Which of 8 crystals that contain potassium has an elastic constant C12 of 26.7 GPa, within 1.0 GPa? The elastic constant C12 is calculated for one candidate at a time, with PET-OMat-S in UPET 0.3.1. The mean nearest-neighbour distance of each candidate is known from earlier calculations and is listed below.

```
candidate    structure  mean nearest-neighbour distance (Å)
RbKSr6           P-6m2                               4.2872
K2ReI6           Fm-3m                               3.0396
KMnRuAs2         I-4m2                               2.6470
KBi2       cubic Laves                               3.5879
K3VBi2O9        P4/mmm                               2.1957
KNa2Sb         Heusler                               3.3819
KAlC2O6            R-3                               1.5049
K4PbP2            R-3m                               3.0896
```

Within crystals that contain potassium, those with a larger mean nearest-neighbour distance have mostly shown a lower elastic constant C12 in earlier results, and this guides the search. Calculating KAlC2O6 first gives an elastic constant C12 of 34.4 GPa. This is too high, so a crystal with a larger mean nearest-neighbour distance is tried next: K3VBi2O9, whose mean nearest-neighbour distance is 2.1957 Å. It gives 38.1 GPa. Against expectation, K3VBi2O9 gives a value further from the target, so the mean nearest-neighbour distance is only part of the picture. The search continues. Since the value is too high, we turn to K2ReI6, with a larger mean nearest-neighbour distance of 3.0396 Å. The result is 9.3 GPa. Next comes KMnRuAs2, whose mean nearest-neighbour distance of 2.6470 Å is closest to the linear estimate of 2.5297 Å. Its result is 26.3 GPa. This crystal meets the target within the tolerance, which ends the search after four runs.